Calculations with PBE, performed in the unnamed plane-wave code, were used to establish at which strain along [001] under uniaxial stress the density of Ba2HfPbO6 (P4/mmm) came to 7.95 g/cm³ within a tolerance of 0.01 g/cm³. Runs were possible only at the following settings: -2.4, -1.2, 0, +1.2 and +2.4 %.

Starting at 0 %, the calculation gave a value of 8.08 g/cm³. The current value was too high, and because stretching a crystal usually lowers its density, the search turned to the side this implied. At +1.2 % the result was 8.02 g/cm³. A linear estimate put the target at approximately +2.6 %. The closest setting that could be used was +2.4 %, where the result was 7.96 g/cm³. This met the target of 7.95 g/cm³ within the tolerance, and no further runs were made.